## Screening crystals of two elements for one particular elastic constant C11

Here are 10 crystals of two elements. We want one whose elastic constant C11 comes to 244 GPa, within 10 GPa. Candidates are calculated one after another with BLYP in SIESTA 5.4.2.

The following table shows the mean nearest-neighbour distance of each candidate. These values come from earlier calculations.

```
candidate  structure  mean nearest-neighbour distance (Å)
AlN         wurtzite                                1.921
LiMg       CsCl type                                2.984
ScN        rock salt                                2.281
WO3           P4/nmm                                1.852
SrF2        fluorite                                2.563
TiN        rock salt                                2.153
CoRu       NiAs type                                2.606
ScF3       ReO3 type                                2.041
YAu        CsCl type                                3.135
NiSi           P2_13                                2.425
```

Earlier results for crystals of two elements show a pattern. Those with a larger mean nearest-neighbour distance mostly have a lower elastic constant C11. That helps steer the search.

The first candidate is LiMg. Its elastic constant C11 comes out at 36 GPa. That is too low, so the next candidate should have a smaller mean nearest-neighbour distance. The choice is NiSi, whose mean nearest-neighbour distance is 2.425 Å. It gives 163 GPa. By a linear estimate, the target sits at a mean nearest-neighbour distance of about 2.068 Å. The best match left is ScF3, whose mean nearest-neighbour distance is 2.041 Å. The calculation gives 250 GPa. With 250 GPa, ScF3 is the crystal we were looking for. It took three runs to find it.